Mg (hcp): the biaxial strain in the (0001) plane required for a given Drude plasma energy

The biaxial strain in the (0001) plane at which the Drude plasma energy of Mg (hcp) reaches 7.64 eV, within 0.01 eV, was determined by calculations with PBEsol in SIESTA 5.4.2. The answer has to be looked for among -3, -1.5, 0, +1.5 and +3 %, since runs are possible at these settings only.

A value of 7.79 eV was obtained from the first run, at 0 %.

Too high a value was obtained, and one run does not show which way to go. A second run at +3 % gave 7.64 eV.

This lies within the tolerance, and the search was stopped after two runs.